Finding the crystal among crystals that contain calcium with the wanted band gap

Which of these 11 crystals that contain calcium has a band gap of 4.32 eV, within 0.20 eV? We calculate the band gap one candidate at a time with PBEsol in VASP 6.6.1.

The table below collects the formation energy of each candidate, taken from earlier calculations.

```
candidate            formation energy (eV/atom)
CaCdF4 (R-3m)                            -3.069
Ca2PI (P3m1)                             -1.441
Ca2BiCl (P3m1)                           -1.380
CaMn2Se3 (P-3m1)                         -0.806
Ca2MgAsN (P4/mmm)                        -1.052
Sr5CaNb2O8 (I4/mmm)                      -2.284
CaTi2PbO6 (Imm2)                         -2.824
Sr2Ca2SiGe (Pmn2_1)                      -0.557
CaAg2Pt3 (Cmmm)                          -0.314
CaPCN (R3m)                              -0.413
CaSnF6 (Fm-3m)                           -3.080
```

For crystals that contain calcium, past results suggest that a smaller band gap usually comes with a higher formation energy. We pick candidates with that in mind.

First up is Sr5CaNb2O8, with a band gap of 0.00 eV. The value is too low, so we went for CaSnF6, which has a lower formation energy of -3.080 eV/atom. It gives 5.56 eV. A linear estimate from the last two results points to a formation energy near -2.902 eV/atom. The nearest remaining candidate is CaTi2PbO6 (-2.824 eV/atom), which gives 1.78 eV. Going by a linear estimate from the last two results, the target lies at a formation energy of about -2.996 eV/atom. The best match left is CaCdF4 at -3.069 eV/atom, giving 4.34 eV. That matches the target of 4.32 eV, so this crystal is our answer and the search is done.